The aim is a volume per atom of 10.619 Å³ for Li3Mn3SbO8 (C2/m), within 0.030 Å³, and the setting to vary is the biaxial strain in the (001) plane. Each run is a PBEsol calculation in VASP. Keep in mind that the only settings I am able to compute are 0, +1.2, +2.4 and +3.6 %.

My first calculation is at +2.4 %. It gives 10.812 Å³. The value so far is too high. Since stretching a crystal usually gives it more volume, I move to +1.2 %, which gives 10.625 Å³. That is within the tolerance, so I stop here.